Searching crystals that contain nitrogen for a chosen minimum direct gap

We search 8 crystals that contain nitrogen for a minimum direct gap of 5.990 eV, within 0.100 eV, calculating one candidate at a time with PBE0@PBE in GPAW. r2SCAN supplies the relaxed structures on which these calculations rest. Our starting point is the mean atomic mass of each candidate, listed below.

| candidate | structure | mean atomic mass (u) |
|---|---|---|
| ZrSi3GeSnN8 | R3m | 34.21 |
| CaCN2 | R-3m | 20.03 |
| Si3Ge3N8 | P31c | 29.59 |
| Li4HN | I4_1/a | 7.13 |
| BN | zinc blende | 12.41 |
| Al2GaInN4 | Cm | 36.82 |
| Ge2N2O | Cmc2_1 | 37.85 |
| HfSi5N8 | R-3m | 30.78 |

Earlier results on crystals that contain nitrogen point to a trend: where the mean atomic mass is higher, the minimum direct gap is mostly smaller. This trend guides the choice.

Our first choice, ZrSi3GeSnN8, yields 2.897 eV. Too low. A lower mean atomic mass should help, so we try CaCN2 (20.03 u) and get 6.373 eV. The value is too high. Next comes Si3Ge3N8, whose mean atomic mass of 29.59 u is higher, and it gives 5.938 eV. This is the crystal we are looking for, so the search stops here.